# Crystals that contain cadmium screened by volume per atom

Which of 13 crystals that contain cadmium has a volume per atom of 22.3 Å³, within 0.4 Å³? We calculate the volume per atom with PET-MAD-S 1.6 in UPET 0.3.1, one candidate at a time. We do not need to calculate the mean atomic mass. It is known for all candidates:

| candidate | mean atomic mass (u) |
|---|---|
| MgCdHgS3 (P3m1) | 72 |
| In2CdSe4 (spinel) | 94 |
| Cd2HgS3 (P3m1) | 87 |
| Cd2TeSe (C2/m) | 108 |
| Cd2HgSeS2 (I-4m2) | 95 |
| ZnCd3Se4 (Cmmm) | 90 |
| Zn3Cd4Te7 (Imm2) | 110 |
| K2CdCl2F2 (I4/mmm) | 43 |
| CdHgSeS (P222) | 106 |
| Cd3Sn3B2C2 (P-6m2) | 74 |
| Be4CdSe4S (Imm2) | 50 |
| Cd2WGeO6 (R3) | 58 |
| Na2CdAu4S4 (Ibam) | 98 |

To choose, we use what earlier results show for crystals that contain cadmium. Those with a higher mean atomic mass mostly have a larger volume per atom as well.

The first candidate is Cd2WGeO6. Its volume per atom comes out as 12.8 Å³.

The result is too low. We move to a higher mean atomic mass and take Na2CdAu4S4 (98 u). It gives 22.6 Å³.

This is the crystal we were looking for.